### A screen of crystals that contain aluminium by band gap

The question here is which of 8 crystals that contain aluminium reaches a band gap of 5.98 eV, within 0.20 eV. Candidates are calculated one after the other with vdW-DF, using SIESTA 5.4.2. Before these calculations, all structures were relaxed with a different method, PBE.

The table below lists the mean atomic mass of each candidate, which was known before the search began.

```
candidate	structure	mean atomic mass (u)
Al2Ni7Ge2	P-6m2	55.5
VAl3	I4/mmm	33.0
AlGa4As5	Cm	68.0
Al2PtIr	P4/mmm	110.3
AlInO3	I4/mcm	38.0
AlFe2W	Heusler	80.6
LuAlO3	I4/mcm	50.0
Al2O3	R-3c	20.4
```

Among crystals that contain aluminium, earlier results suggest that the band gap mostly falls as the mean atomic mass rises. The search uses this to choose the next candidate.

The search starts with AlFe2W, whose band gap turns out to be 0.00 eV. That is below the target. The next candidate therefore has a lower mean atomic mass: Al2O3, at 20.4 u, which gives 6.04 eV. With this result the search is complete. It took two runs in total.